Among 10 crystals that contain yttrium, a crystal with a Fermi velocity of 8.8 ×10⁵ m/s, within 0.2 ×10⁵ m/s, was sought. The Fermi velocity was calculated for one candidate at a time with WC in GPAW. The candidates and their mean nearest-neighbour distances, as obtained in earlier calculations, are as follows.

\begin{tabular}{lr}
\hline
candidate & mean nearest-neighbour distance (Å) \\
\hline
YB2 (P6/mmm) & 2.1557 \\
YCu (CsCl type) & 2.9674 \\
YZn (CsCl type) & 3.0460 \\
YPbBi2 (P4/mmm) & 3.3656 \\
YHg (R-3m) & 3.1030 \\
YS (rock salt) & 2.7293 \\
YHg (rock salt) & 3.0322 \\
YMg (CsCl type) & 3.2530 \\
YSe (rock salt) & 2.8459 \\
YAlAs2 (P4/mmm) & 2.7749 \\
\hline
\end{tabular}

Within crystals that contain yttrium, earlier results link a larger mean nearest-neighbour distance to a lower Fermi velocity in most cases. The candidates were chosen on this basis. Starting with YPbBi2, the Fermi velocity comes out as 7.1 ×10⁵ m/s. The result is too low. The next candidate, YHg (R-3m), has a smaller mean nearest-neighbour distance (3.1030 Å) and gives 5.0 ×10⁵ m/s. YHg (R-3m) moved the result away from the target. The mean nearest-neighbour distance thus does not fully govern the outcome, and the search was continued. Since the value falls short of the target, YS was taken next because of its smaller mean nearest-neighbour distance of 2.7293 Å. The result is 8.9 ×10⁵ m/s. This crystal is the one sought, and the search ends after three runs.